Finding the biaxial strain in the (001) plane that gives ZrAl6W (C2/m) a target mean nearest-neighbour distance

We determine the biaxial strain in the (001) plane at which ZrAl6W (C2/m) has a mean nearest-neighbour distance of 2.711 Å. The tolerance is 0.001 Å. Calculations use PBEsol as implemented in VASP. Calculations are available only at -1, 0, +1 and +2 %.

At 0 %, the first calculation yields 2.699 Å.

The current result is too low. It is known that stretching a crystal usually moves its atoms apart. This points to +2 %, which yields 2.711 Å. With this result inside the tolerance, the search stops.